Searching single layers for a target band gap

To find a crystal among 8 single layers with a band gap of 1.856 eV to within 0.030 eV, sequential HSE06+D3 calculations were carried out in VASP 6.6.1. For each candidate, the mean nearest-neighbour distance had been obtained in earlier calculations. These values are shown below.

| candidate | mean nearest-neighbour distance (Å) |
|---|---|
| BiSe2 | 2.56 |
| Sn4TeS7 | 2.59 |
| Al2Se5 | 2.40 |
| Mo4Se7S | 2.46 |
| AsSe2 | 2.36 |
| SnS2 | 2.56 |
| NbBr2O | 2.21 |
| SbSe2 | 2.49 |

Candidates were chosen according to earlier findings for single layers, in which a larger mean nearest-neighbour distance mostly accompanied a smaller band gap.

First, 2.378 eV was obtained for Al2Se5.

This result was too high, so a crystal with a larger mean nearest-neighbour distance was taken next: BiSe2, with 2.56 Å, gave 1.847 eV.

This value fell within the tolerance, so the crystal was accepted and the search was concluded.